Which of these 11 crystals that contain oxygen has a volume per atom of 14.56 Å³, within 0.30 Å³? I answered this with PBE+U calculations in VASP, one candidate after another. The mean atomic mass is already known for every candidate and is listed below.

```
candidate	mean atomic mass (u)
V2Cu4O7 (C222_1)	36.00
ZnFe5O8 (Cm)	33.76
CsK2Fe2O4 (Cmcm)	42.98
SrFe2Bi2O7 (R32)	60.77
MnIn2O5 (Cmc2_1)	45.57
Na3Fe2O4 (Cmcm)	27.18
Fe4B6O15 (R3)	21.13
LaMnSO6 (C2/c)	35.77
Sr5Mn2BiO10 (I4/mmm)	50.94
FeSbO2F2 (C2/c)	41.27
Li3LuV4O12 (P1)	29.58
```

I rely on a trend seen in earlier results for crystals that contain oxygen: those with a higher mean atomic mass mostly have a larger volume per atom.

The first run, on Fe4B6O15, gives 11.52 Å³. The value falls short, so the next candidate is ZnFe5O8, with the higher mean atomic mass of 33.76 u. I get 11.12 Å³. The rule of thumb fails for ZnFe5O8: the result moved away from the target. Clearly the mean atomic mass is not all that matters. I keep searching. To bring the value up I go to a higher mean atomic mass: MnIn2O5 at 45.57 u gives 13.48 Å³. Drawing a straight line through the two most recent results, the target corresponds to a mean atomic mass of roughly 50.97 u. Of the candidates left, Sr5Mn2BiO10 (50.94 u) is nearest, and its result is 14.62 Å³. The result for Sr5Mn2BiO10 is 14.62 Å³, which meets the target. In total I made four runs.